## Debye temperature across a set of crystals of two elements

Using MEAM in LAMMPS 22 Jul 2025, the Debye temperature of 12 crystals of two elements is calculated one candidate at a time until one lies within 20 K of 776 K.

Earlier calculations give the volume per atom for every candidate, as shown in the following table.

| candidate | volume per atom (Å³) |
|---|---|
| ZrAg (R-3m) | 20.349 |
| Co2Ni (CdI2 type) | 11.002 |
| Co2Ni (I4/mmm) | 11.013 |
| MnFe2 (Fmmm) | 11.890 |
| Ni2Pd (P-3m1) | 12.480 |
| Co2Cu (C2/m) | 11.477 |
| AlNi (CsCl type) | 11.907 |
| Co7Pt (Fm-3m) | 12.091 |
| Cu5Pt (Cmmm) | 12.402 |
| FePd (P3m1) | 13.513 |
| Si5C3 (P-43m) | 12.809 |
| SiC (zinc blende) | 10.357 |

Since earlier results for crystals of two elements mostly pair a larger volume per atom with a lower Debye temperature, the candidates are chosen accordingly.

The first candidate is SiC, with a Debye temperature of 970 K. This lies above the target. With its larger volume per atom of 12.809 Å³, Si5C3 is calculated next and gives 773 K. This crystal meets the target of 776 K within the tolerance, and the search stops.